The aim is to find the biaxial strain in the (010) plane at which HfNb3N4 (Pmm2) has a strain normal to the plane of 0.441 % (within 0.040 %), using PET-MAD-S 1.6 calculations carried out with UPET 0.3.1. At -1.5, -0.75, +0.75 and +1.5 %, and at no other setting, runs could be performed.

The first run, at -0.75 %, gives 0.210 %. So far the result is too low, and a crystal that is stretched in a plane usually gets thinner across it. The search therefore moves to -1.5 %, where the value is 0.461 %. With this value inside the tolerance, the search is complete. By interpolation, the setting that gives exactly 0.441 % is close to -1.440 %.